The objective was a maximum zone-centre phonon frequency without LO shift of 662.4 cm⁻¹ (tolerance 1.0 cm⁻¹) for BeGa2O4 (P2_1/m), adjusted through the biaxial strain in the (001) plane. Runs were done in tblite with GFN1-xTB. No runs could be made outside the settings 0, +1.2, +2.4 and +3.6 %.

At 0 %, the initial run yielded 681.0 cm⁻¹. The search started from an end setting, where the value was found to be too high. This left settings on one side only. +2.4 % followed and yielded 665.3 cm⁻¹.

The result moved toward the target without reaching it. The search continued to +3.6 %, which gave 659.6 cm⁻¹. Between the neighbouring settings +2.4 % and +3.6 % the result crossed 662.4 cm⁻¹, but no available setting came within the tolerance. The best result was 659.6 cm⁻¹, from +3.6 %. A linear estimate placed the crossing near +3.0 %.